With PBEsol in VASP, 12 crystals that contain zinc are calculated one at a time until a band gap within 0.10 eV of 0.78 eV is found.

Values of formation energy from earlier calculations are given for all candidates in the table below.

```
candidate           formation energy (eV/atom)
Zn5TeS4 (R-3m)                           -0.45
ZnTe2O5 (Pbcn)                           -1.21
SrZnPF (P4/nmm)                          -1.93
ZnCoO2 (R-3m)                            -0.98
Sr2ZnWO6 (I4/m)                          -2.56
TiZnO3 (R-3)                             -2.49
Mg3Zn5S8 (Pm)                            -1.03
MnZn2Al2Ni3 (P4mm)                       -0.37
CeZnCuO4 (I4mm)                          -1.89
Mg2Zn4CdSnO8 (P1)                        -1.65
Zn2HgTe3 (P3m1)                          -0.29
MnZnO2 (P-6m2)                           -1.30
```

The choice is guided by earlier results for crystals that contain zinc: in most of them, a higher formation energy is accompanied by a smaller band gap. The search starts with CeZnCuO4, which gives 0.00 eV. Too low. Moving to a lower formation energy, the search takes TiZnO3, whose formation energy is -2.49 eV/atom, and obtains 3.03 eV. Joining the two latest results by a straight line places the target near a formation energy of -2.04 eV/atom. SrZnPF, with -1.93 eV/atom, is the nearest remaining candidate and yields 0.80 eV. This crystal is therefore the one sought, and no further candidates are examined.